The task is to find the biaxial strain in the (0001) plane at which Mg2ZnO3 (P-3m1) has an in-plane stress of 3.83 GPa. A deviation of 0.80 GPa is allowed. Each run uses MACE-MPA-0 in MACE. The runs are limited to -2.4, -1.2, +1.2 and +2.4 %.

We start at -2.4 %. The result is -8.96 GPa.

The last result was too low. The next step follows from the fact that more stretching needs more tensile stress. We therefore try +1.2 %. The run gives 4.00 GPa.

The tolerance is met. The search took two runs in total.